## Tuning the density of Mn6NiPtN2 (P4/mmm) through the biaxial strain in the (001) plane

We ask at which biaxial strain in the (001) plane the density of Mn6NiPtN2 (P4/mmm) reaches 10.249 g/cm³ within 0.040 g/cm³, and answer this with r2SCAN+rVV10 calculations in the unnamed code. We compute this quantity only at -2.4, -1.2, 0, +1.2 and +2.4 %.

Starting at 0 %, we obtain a value of 10.047 g/cm³. Because stretching a crystal usually lowers its density and the present value is too low, we choose -1.2 % as the next setting. It gives 10.229 g/cm³. With this value inside the tolerance around the target of 10.249 g/cm³, the search concludes.